**Screening films with (110) faces for a target ionisation energy**

Among 10 films with (110) faces, we seek one with an ionisation energy of 3.77 eV ± 0.10 eV, computing candidates in turn with PBE using GPAW 26.7.0. The calculations use structures previously relaxed with PBEsol.

Previously calculated band gaps of the candidates are given below.

```
candidate,crystal structure,film,band gap (eV)
SnS2(110),I-42d,6.1 Å,1.148
GaP(110),zinc blende,17.3 Å,1.110
SnO2(110),I4_1/amd,4.3 Å,1.402
TiS2(110),I-42d,5.7 Å,1.033
ZnTe(110),zinc blende,8.6 Å,1.971
HgTe(110),–,"12 Å, Te at the surface",0.456
ZnSe(110),zinc blende,10.0 Å,1.907
Si4SbN3O2(110),–,"9 Å, Sb at the surface",0.680
SrCaPBr(110),–,"9 Å, Ca at the surface",0.626
GaBi(110),–,"9 Å, Bi at the surface",0.168
```

The choice is guided by earlier results for films with (110) faces: those with a larger band gap mostly have a higher ionisation energy. HgTe(110) is tried first, with an ionisation energy of 4.72 eV. Too high. A smaller band gap is needed, so GaBi(110) (band gap 0.168 eV) is calculated, giving 3.84 eV. This crystal fulfils the requirement, and the search is complete after two runs.